Suppose we want the volume per atom of Fe2CoNi (Pmmm) to be 10.896 Å³, give or take 0.020 Å³. What biaxial strain in the (100) plane is needed? Calculations with PBEsol, using VASP 6.6.1, will tell us. Only the following settings are available for the runs: 0, +1, +2 and +3 %.

We begin at 0 %, which gives 10.770 Å³. With the value currently too low, we can use the fact that stretching a crystal usually gives it more volume. This points us to +1 %, which gives 10.909 Å³. This is near enough to 10.896 Å³, so we stop after two runs. If we interpolate between runs, the value would be exactly 10.896 Å³ at roughly +0.91 %.